### A target ionisation energy among films with (0001) faces

The aim is to find, among 9 films with (0001) faces, one with an ionisation energy of 7.2 eV, within 0.1 eV. Candidates are calculated one by one with PBEsol in SIESTA 5.4.2.

The table lists the mean nearest-neighbour distance of each candidate, taken from earlier calculations.

```
candidate       crystal structure    film  mean nearest-neighbour distance (Å)
GeO2(0001)                 P3_121   9.5 Å                                1.763
CaMg2Bi2(0001)              P-3m1   7.6 Å                                2.938
La2O3(0001)                 P-3m1  12.1 Å                                2.419
Li2AgP(0001)             P6_3/mmc   3.8 Å                                2.526
Si3N4(0001)                P6_3/m   5.8 Å                                1.676
In2O3(0001)                  R-3c   7.4 Å                                2.087
Sb(0001)                     R-3m   3.7 Å                                2.959
Lu2O3(0001)                 P-3m1  11.3 Å                                2.221
LaCl3(0001)                P6_3/m   8.8 Å                                2.796
```

For films with (0001) faces, earlier results link a larger mean nearest-neighbour distance to a lower ionisation energy in most cases, which helps pick the next candidate. For Sb(0001), the first candidate, the ionisation energy comes out as 5.0 eV. That is too low, so the next candidate has a smaller mean nearest-neighbour distance: La2O3(0001), at 2.419 Å. It gives 5.5 eV. The last result is too low. A smaller mean nearest-neighbour distance points to In2O3(0001) (2.087 Å), which gives 7.2 eV. The result lies within the tolerance, so this is the crystal being sought.